Take ZnCu2GeS4 (Ama2). We change its biaxial strain in the (100) plane until the mean nearest-neighbour distance is 2.2917 Å, within 0.0010 Å. The calculations are PET-OMat-S, done in UPET 0.3.1. The catch is that runs exist for -1.5, -0.75, 0, +0.75 and +1.5 % and for nothing in between.

Start with -1.5 %. The value comes out at 2.2718 Å. Right now we are too low. From physics, stretching a crystal usually moves its atoms apart. So the next run should use 0 %. That run gives 2.2795 Å. A linear estimate from the last two points puts the target near +2.38 %. We run at +1.5 %, the closest available setting. That gives 2.2911 Å. This meets the target 2.2917 Å within the tolerance. No more runs are needed.